## Matching a target density within a set of crystals of space group Pm-3m

Among 12 crystals of space group Pm-3m, one with a density of 9.5 g/cm³, within 0.4 g/cm³, is to be found. Candidates are calculated one at a time with LDA in VASP.

For guidance, the already known mean atomic mass of every candidate is tabulated below.

| candidate | mean atomic mass (u) |
|---|---|
| Pd | 106.42 |
| Li | 6.94 |
| Re | 186.21 |
| La3AlSb | 113.09 |
| La3AlP | 94.94 |
| Pb4TeS3 | 131.57 |
| Cu | 63.55 |
| Tc | 97.00 |
| La3AlBi | 130.54 |
| La3AlAs | 103.73 |
| Lu3PbC | 148.82 |
| Mg | 24.30 |

Previous results for crystals of space group Pm-3m indicate that a higher mean atomic mass mostly comes with a higher density. Candidates were chosen with this in mind.

1. The first candidate is Li, with a density of 0.6 g/cm³.
2. To bring the result up, La3AlP is calculated next, with a higher mean atomic mass of 94.94 u. It gives 4.8 g/cm³.
3. The value lies below the target. A higher mean atomic mass is therefore sought, and Pb4TeS3, at 131.57 u, gives 8.1 g/cm³.
4. A linear estimate from the last two results places the target near a mean atomic mass of 147.11 u. The closest remaining candidate, Lu3PbC at 148.82 u, gives 12.1 g/cm³.

The search is closed with no result. The results and the guiding rule place the mean atomic mass of the wanted crystal between 131.57 u and 148.82 u. None of the candidates not yet tried has a mean atomic mass in that range. The closest was Pb4TeS3, with 8.1 g/cm³.